Goal: a formation energy of -0.21 eV/atom, within 0.03 eV/atom, among 10 crystals that contain zinc. One candidate per run, calculated with PBEsol in VASP 6.6.1. The mean nearest-neighbour distance of every candidate is known from earlier calculations and is listed below.

\begin{tabular}{lr}
\hline
candidate & mean nearest-neighbour distance (Å) \\
\hline
MgZnTe2O8 (P2) & 1.929 \\
Mg3Zn3Se2S4 (R3) & 2.374 \\
SrZn4Cu (Cmmm) & 2.654 \\
Zn5TeSe2S2 (R3m) & 2.395 \\
Zn3TeSe2 (P3m1) & 2.471 \\
ZnCd2HgSe2S2 (Aem2) & 2.470 \\
Ti2ZnNi (P4/mmm) & 2.605 \\
MgZnAu6 (P4/mmm) & 2.839 \\
MgZnBeTe3 (P3m1) & 2.557 \\
ZnBe2 (C2/c) & 2.358 \\
\hline
\end{tabular}

For crystals that contain zinc, the formation energy is mostly higher where the mean nearest-neighbour distance is larger, according to earlier results. The next candidate is chosen on this basis. The search starts with ZnCd2HgSe2S2, whose formation energy comes out as -0.51 eV/atom. Too low. A candidate with a larger mean nearest-neighbour distance is next, Ti2ZnNi (2.605 Å), which gives -0.27 eV/atom. The linear estimate from the last two results is a mean nearest-neighbour distance of about 2.639 Å. The closest candidate left is SrZn4Cu, at 2.654 Å, which gives -0.19 eV/atom. This crystal is the one sought, and the search ends.